We asked at which share of Cu replaced by Ta the lattice parameter a of Al2Cu (I4/mcm) reaches 6.0637 Å, to within 0.0004 Å, and answered this with PBEsol calculations in the unnamed code. The setting can take only the values 0, 6.25, 12.5 and 25 %, and no other values were available for the calculations.

Starting at 12.5 %, we obtain 6.0628 Å. This is too low, and a single run does not show in which direction to move, so a second run was made at 6.25 %. It gives 6.0600 Å.

The change was in the wrong direction, so we tried 25 %, on the opposite side. This gives 6.0638 Å. That result lies within the tolerance, so the search stops after three runs. Interpolation between the runs suggests that the value equals 6.0637 Å at about 23.75 %.